**Matching a wanted transverse speed of sound within a set of crystals of the Cu3Au type**

Here we have 10 crystals of the Cu3Au type. We want one whose transverse speed of sound is 3.22 km/s, give or take 0.06 km/s. The runs use WC in SIESTA 5.4.2, one candidate at a time.

The table shows the volume per atom for each candidate. These values come from earlier calculations.

<table>
<tr><th>candidate</th><th>volume per atom (Å³)</th></tr>
<tr><td>NbZn3</td><td>14.46</td></tr>
<tr><td>Li3Cu</td><td>14.65</td></tr>
<tr><td>Ag3Sn</td><td>18.48</td></tr>
<tr><td>Ni3Ru</td><td>11.20</td></tr>
<tr><td>NiAu3</td><td>15.54</td></tr>
<tr><td>Ni3Pd</td><td>11.57</td></tr>
<tr><td>TiZn3</td><td>14.16</td></tr>
<tr><td>Pt3Ru</td><td>14.68</td></tr>
<tr><td>CuAu3</td><td>15.85</td></tr>
<tr><td>Pd3Ru</td><td>14.30</td></tr>
</table>

The volume per atom helps us here. In earlier results for crystals of the Cu3Au type, crystals with a larger volume per atom mostly had a lower transverse speed of sound.

The search begins with Li3Cu, which gives 2.33 km/s. This is too low. So we pick a crystal with a smaller volume per atom: Ni3Pd, with 11.57 Å³. It gives 3.06 km/s. The result is too low. A crystal with a smaller volume per atom should help. We choose Ni3Ru, at 11.20 Å³, and get 3.16 km/s. So this is the crystal we were looking for.